## Searching crystals of space group P3m1 that contain phosphorus for a wanted density

We looked for a crystal with a density of 4.340 g/cm³, give or take 0.080 g/cm³, among 13 crystals of space group P3m1 that contain phosphorus. Candidates were calculated one by one with PBE in VASP 6.6.1.

The mean atomic mass is already known for every candidate and is listed below.

| candidate | mean atomic mass (u) |
|---|---|
| Al4In2Sb4AsP | 78 |
| In6SbAs2P3 | 88 |
| Al2InP2N | 41 |
| In3P2N | 70 |
| Al2B2P3N | 23 |
| In3B3AsP5 | 51 |
| Ga8P3N5 | 45 |
| AlGaPN | 35 |
| GaSb2P3 | 68 |
| CdGePN | 58 |
| Al2AsP | 40 |
| InBPN | 43 |
| CdHgPCl | 95 |

For crystals of space group P3m1 that contain phosphorus, earlier results point to a rule: a higher mean atomic mass usually means a higher density. That guides the choice of candidates.

First up is GaSb2P3. Its density comes out at 3.731 g/cm³. Since that is too low, we pick In6SbAs2P3, whose mean atomic mass is higher at 88 u. Its result is 5.013 g/cm³. A linear estimate from the last two results points to a mean atomic mass of about 78 u. The closest remaining candidate is Al4In2Sb4AsP, at 78 u, and it gives 4.388 g/cm³. That fits, so the search stops with this crystal.